Data on BaAlSiH (P3m1): biaxial strain in the (0001) plane and the resulting minimum direct gap

This section records a search for the biaxial strain in the (0001) plane that brings the minimum direct gap of BaAlSiH (P3m1) to 1.085 eV, with a tolerance of 0.005 eV. All runs use LDA (VWN) in FLEUR MaX-R8.1. Before these calculations, the crystal structures were relaxed with PBE. Calculations are available only at the following settings: -1, -0.5, 0, +0.5 and +1 %.

The search begins at -1 %, which gives 1.176 eV.

The search proceeds to -0.5 % and obtains 1.163 eV. This follows from the first run, made at the edge of the range, having returned too high a value, which left only one side to explore.

The step was in the right direction but fell short. A run further on, at +0.5 %, yields 1.110 eV.

A linear estimate from the last two runs puts the target at about +0.97 %. The closest setting available is +1 %, and it gives 1.082 eV.

The result agrees with the target of 1.085 eV within the tolerance, so the search stops here.

The following table gives each of these runs in turn, in the order in which they were carried out.

| strain (%) | minimum direct gap (eV) |
|---|---|
| -1 | 1.176 |
| -0.5 | 1.163 |
| 0.5 | 1.110 |
| 1 | 1.082 |